Search over 11 crystals of space group P-42m for a maximum zone-centre phonon frequency without LO shift of 718 cm⁻¹, within 20 cm⁻¹. Method: PET-MAD-S 1.6. Program: UPET. One candidate per run. The table below gives the mean nearest-neighbour distance of every candidate. These values come from earlier calculations.

| candidate | mean nearest-neighbour distance (Å) |
|---|---|
| Li6WGeS8 | 2.30 |
| Cu2AuAsTe4 | 2.60 |
| ScAl5Ga2N8 | 1.92 |
| ScAlGa2N4 | 1.94 |
| YAl2GaN4 | 1.97 |
| Al4Sb2AsP | 2.50 |
| TaNbCu6Te8 | 2.61 |
| In4As2PN | 2.38 |
| Cu2AuAsSe4 | 2.43 |
| Cu2AuAsS4 | 2.31 |
| Tl5CuSe8 | 2.59 |

For crystals of space group P-42m, earlier results indicate that the maximum zone-centre phonon frequency without LO shift is mostly lower where the mean nearest-neighbour distance is larger. The search uses this to decide which candidate to try. Starting with Li6WGeS8 gives a maximum zone-centre phonon frequency without LO shift of 478 cm⁻¹. Too low. Next is a crystal with a smaller mean nearest-neighbour distance, ScAlGa2N4 at 1.94 Å. Result: 716 cm⁻¹. This is the one that was looked for, with the target of 718 cm⁻¹ met.